A search among crystals that contain aluminium for a crystal with a given minimum direct gap

Among 11 crystals that contain aluminium, we seek one whose minimum direct gap equals 0.73 eV within 0.10 eV, evaluating the candidates one after another with r2SCAN in GPAW 26.7.0. The mean atomic mass is already known for every candidate and is listed in the table below.

| candidate | structure | mean atomic mass (u) |
|---|---|---|
| AlIn3O6 | R-3 | 46.7 |
| Al2InAsP2 | I-4m2 | 50.9 |
| Al3InN4 | Pm-3m | 31.5 |
| LuYAl2O6 | P2_1/c | 41.4 |
| ScAlN2 | R3m | 25.0 |
| AlIn3AsP3 | P3m1 | 67.4 |
| AlIn2Sb2As | I-4m2 | 95.8 |
| SrAlSnH | P3m1 | 58.6 |
| AlBP2 | P3m1 | 24.9 |
| AlGa2In2As5 | Cm | 77.1 |
| YSc4AlN6 | Cm | 31.6 |

Previous results for crystals that contain aluminium suggest that their minimum direct gap mostly falls as the mean atomic mass rises, being smaller where the mean atomic mass is higher. This relation guided which candidates were tried.

The first candidate is Al2InAsP2, whose minimum direct gap comes out as 2.14 eV. The result is above the target, so AlGa2In2As5, with a higher mean atomic mass of 77.1 u, is calculated next and gives 0.71 eV. The search thus ends with this crystal as the one that was sought.